To find a maximum zone-centre phonon frequency without LO shift of 284 cm⁻¹ within 20 cm⁻¹ among 12 crystals of space group P-3m1, the candidates are calculated one by one with r2SCAN in VASP 6.6.1. For each candidate, the volume per atom is known from earlier calculations and is given below.

| candidate | volume per atom (Å³) |
|---|---|
| CsRbBr2 | 45.02 |
| Y2S3 | 23.49 |
| AlMoN2 | 9.18 |
| CaAl2Si2 | 21.07 |
| Sc2GaInO6 | 12.28 |
| TaW2 | 16.52 |
| InAg3 | 18.93 |
| Sc3C2I | 17.13 |
| Rh3Si2 | 13.82 |
| Sr2CaSe3 | 29.34 |
| LaYAl2O6 | 12.60 |
| Zr2SN2 | 14.60 |

Among crystals of space group P-3m1, a larger volume per atom mostly goes with a smaller value of maximum zone-centre phonon frequency without LO shift, according to earlier results. The search makes use of this. The search starts with AlMoN2, whose maximum zone-centre phonon frequency without LO shift comes out as 739 cm⁻¹. To bring the value down, the next candidate is Y2S3, with a larger volume per atom of 23.49 Å³. Its result is 309 cm⁻¹. The result lies above the target. The search therefore moves to Sr2CaSe3, whose volume per atom is larger at 29.34 Å³, and obtains 232 cm⁻¹. Taken together with the rule that guided the search, the results so far place the volume per atom of the wanted crystal between 23.49 Å³ and 29.34 Å³. None of the untried candidates has a volume per atom in that interval, so the search ends here after three runs. The closest result was that of Y2S3, at 309 cm⁻¹.